This search concerned the share of As replaced by Sb needed for AlAs (zinc blende) to reach a volume per atom of 25.965 Å³, within 0.300 Å³. The volume per atom was calculated with r2SCAN, using VASP 6.6.1. Runs were possible at 0, 25, 50, 75 and 100 % and at no intermediate or further settings.

At 25 %, the first run gave 24.442 Å³. Too low a value had been obtained, and with only one run the direction was unclear. At 75 %, the second run gave 27.768 Å³. Drawing a straight line through the last two results placed the target near 48 %. The closest setting available was 50 %, and it gave 26.073 Å³. The result lay within the tolerance of the target, so the search for 25.965 Å³ was complete after three runs.